Which pressure brings the lattice parameter c of NaTlO2 (R-3m) to its target value

At what pressure does the lattice parameter c of NaTlO2 (R-3m) come to 16.07 Å, within 0.02 Å? To answer this, we ran calculations with PBEsol in VASP at a sequence of settings. Only the settings 0, 1.5, 3 and 4.5 GPa were available for runs, and no values between them have been computed.

Our starting point was 0 GPa, where the calculation gave 16.48 Å.

The value obtained so far was too high, and since pressure usually shortens the lattice parameters, the search moved to 1.5 GPa, which gave 16.33 Å.

The last two runs, joined by a straight line, point to about 4.1 GPa. At 4.5 GPa, the nearest setting we could use, the calculation gave 16.06 Å.

This lies within the tolerance, so the search ended here after three runs.